We search 9 crystals of space group P-4m2 for a band gap of 0.828 eV, with a tolerance of 0.050 eV, calculating one candidate at a time with r2SCAN+D4 in VASP. Earlier calculations give the formation energy of each candidate, as listed in the table below.

```
candidate   formation energy (eV/atom)
Al2GaInSb4                       -0.21
GaBAs2                           -0.09
ZnHgS2                           -0.61
CdHgS2                           -0.53
GaBSb2                            0.20
GaBP2                            -0.28
MgHgS2                           -0.97
AgInTe2                          -0.34
GaBN2                            -0.73
```

For crystals of space group P-4m2, previous calculations suggest that as the formation energy rises, the band gap tends to fall. We choose the next candidate on that basis.

Our first candidate, GaBN2, gives 3.605 eV. Since the value is too high, we try GaBAs2, whose formation energy is higher at -0.09 eV/atom. The result is 0.728 eV. A linear estimate from the last two results suggests a formation energy of about -0.11 eV/atom. Among those left, Al2GaInSb4 is nearest, with -0.21 eV/atom. Its result is 0.807 eV. The target of 0.828 eV is met within the tolerance, so this is the crystal we wanted.